This search asks which of 14 crystals of three elements has an effective hole mass of 0.489 mₑ, within 0.070 mₑ. We calculate the effective hole mass with r2SCAN in VASP 6.6.1, one candidate at a time.

Each candidate already has a band gap from earlier calculations. The table collects these values.

| candidate | structure | band gap (eV) |
|---|---|---|
| Li3SbS4 | I-43m | 2.3 |
| Hg2IF | I4mm | 2.2 |
| AlInO3 | R3c | 3.1 |
| Ga3As2P | Cmc2_1 | 1.3 |
| Cd4Te3Se | P3m1 | 0.8 |
| CaTiN2 | I-42d | 3.0 |
| V2WO8 | Cmm2 | 1.3 |
| Rb5NaSe3 | P-62m | 1.5 |
| Li4Br3Cl | Pm-3m | 6.3 |
| CaGa2Te4 | Cccm | 0.6 |
| Al5BN6 | R3 | 5.1 |
| Fe2TeSe3 | Pm | 0.5 |
| SrAg2O2 | I4_1/amd | 1.8 |
| In2AsP | F-43m | 0.5 |

In earlier results, crystals of three elements whose band gap is larger mostly show an effective hole mass that is larger. The choice of candidates relies on this.

For Rb5NaSe3, the first candidate, the calculation yields 0.871 mₑ. Too high, so we choose CaGa2Te4, whose band gap is smaller at 0.6 eV. Its result is 0.458 mₑ. CaGa2Te4 meets the target with 0.458 mₑ, after two runs.